Locating the pressure at which TaNbN2 (Pmm2) attains a prescribed lattice parameter a

The question here is at which pressure the lattice parameter a of TaNbN2 (Pmm2) reaches 2.856 Å, within 0.001 Å, and calculations with MACE-MPA-0 in MACE are used to answer it. The search is confined to the settings 0, 1.5, 3 and 6 GPa, since these are the only ones at which a run can be made.

Starting at 0 GPa, one obtains 2.860 Å. It is known that pressure usually shortens the lattice parameters. With the current value too high, this fixes the side on which the search must continue, and the run with 1.5 GPa returned 2.856 Å. With this value inside the tolerance, the search comes to an end.